Crystals that contain copper with a target mean nearest-neighbour distance: a computational search

A crystal with a mean nearest-neighbour distance of 2.379 Å within 0.030 Å is sought among 9 crystals that contain copper. The calculations, performed one candidate at a time, employ PBEsol in VASP.

The following table gives the known mean atomic mass for all candidates.

\begin{tabular}{lrr}
\hline
candidate & structure & mean atomic mass (u) \\
\hline
Ga5CuSe8 & P-42m & 74.57 \\
ZnCuRh4O8 & F-43m & 47.75 \\
CuPO2 & P4mm & 31.63 \\
CuBiC2O6 & R-3 & 39.25 \\
Al2CuPt3 & P4/mmm & 117.12 \\
InCoCu & P6\_3/mmc & 79.10 \\
Ga3CuP2Se2 & P-4m2 & 61.58 \\
In2Cu3Bi & Amm2 & 104.88 \\
CrInFeCu & P4mm & 71.55 \\
\hline
\end{tabular}

Earlier results for crystals that contain copper show that those with a higher mean atomic mass mostly also have a larger mean nearest-neighbour distance. This tendency guides the choice of candidates. The first candidate is CuPO2, with a calculated mean nearest-neighbour distance of 1.957 Å. The result being too low, the search proceeds to Ga3CuP2Se2, whose mean atomic mass of 61.58 u is higher. It returns 2.362 Å. With this result, the desired crystal has been found after two runs in total.